How the strain along [110] under uniaxial stress must be set to reach the wanted volume per atom in Gd2CuO4 (I4/mmm)

The volume per atom of Gd2CuO4 (I4/mmm) is to be brought to 12.921 Å³, within 0.005 Å³, by choosing the strain along [110] under uniaxial stress. Each run is a MACE-MPA-0 calculation in MACE 0.3.16. We may carry out runs at -1.5, -1, -0.5 and 0 % and at no intermediate or additional settings.

We start at 0 % and obtain 13.017 Å³. So far the result is too high, and stretching a crystal usually gives it more volume. This points to -0.5 %, where we obtain 12.984 Å³. A linear estimate from the last two runs puts the target near -1.45 %. We take the closest setting, -1.5 %, and obtain 12.920 Å³. That lies within the tolerance, and the search is complete after three runs.